# Screening crystals of three elements for a target value of minimum direct gap

Which of 10 crystals of three elements has a minimum direct gap of 1.80 eV, within 0.10 eV? Calculations with PBEsol in GPAW 26.7.0 answer this, one candidate at a time.

For guidance we have the mean atomic mass of each candidate, which is known in advance and given in the following table.

| candidate | structure | mean atomic mass (u) |
|---|---|---|
| Ba2Hf7Se16 | R-3 | 111.5 |
| MgSO4 | I-4 | 20.1 |
| Si3Sn3N8 | C2 | 39.5 |
| P2Te2O9 | Cc | 35.5 |
| NaZnAs | P4/nmm | 54.4 |
| MgCd3Te4 | Cm | 109.0 |
| Zn2CdS3 | P3m1 | 56.6 |
| RbZnBr3 | P6_3/mmc | 78.1 |
| Zr2TiO6 | Immm | 36.3 |
| MgTiSe3 | R-3 | 61.8 |

Earlier results for crystals of three elements show that those with a higher mean atomic mass mostly have a smaller minimum direct gap. This guides the choice among the candidates.

The search starts with Si3Sn3N8, and the result is 1.41 eV. Since the result falls short of the target, we turn to a lower mean atomic mass and take P2Te2O9, with 35.5 u, which gives 3.67 eV. Since the result exceeds the target, we turn to a higher mean atomic mass and take Zr2TiO6, with 36.3 u, which gives 1.84 eV. With this value inside the tolerance, the crystal in question has been found.